Which biaxial strain in the (110) plane gives HfO2 (P4_2/nmc) a band gap of 4.52 eV, to within 0.03 eV? PBE runs in VASP 6.6.1 settle this. The accessible settings are limited to -3, -2, -1 and 0 %.

Starting at 0 %, the result is 4.68 eV. Since the first run sat at one end of the range and came out too high, only the settings on the opposite side are left. −1 % is next and gives 4.66 eV. The step helped but did not reach the target. A run further on, at −3 %, yields 4.43 eV. By a straight line through the last two points, the target lies at about −2.2 %. −2 % is nearest and gives 4.57 eV. The target 4.52 eV lies between the results of the neighbouring settings −3 % and −2 %, yet both miss the tolerance. Closest: −2 %, giving 4.57 eV. Linear interpolation puts the target at about −2.4 %.